# Finding the biaxial strain in the (001) plane that gives Fe2CoO4 (spinel) a target density

The task is to find the biaxial strain in the (001) plane at which Fe2CoO4 (spinel) has a density of 6.02 g/cm³, to within 0.01 g/cm³. The calculations use PBEsol in GPAW. Our choice is restricted to -3, -2, -1 and 0 %, because these are the only settings at which a run can be done.

The starting run at 0 % comes out at 5.98 g/cm³.

The value so far is too low. Since stretching a crystal usually lowers its density, the next run uses -1 %, which gives 6.02 g/cm³. This is close enough to 6.02 g/cm³, so the search is complete after two runs.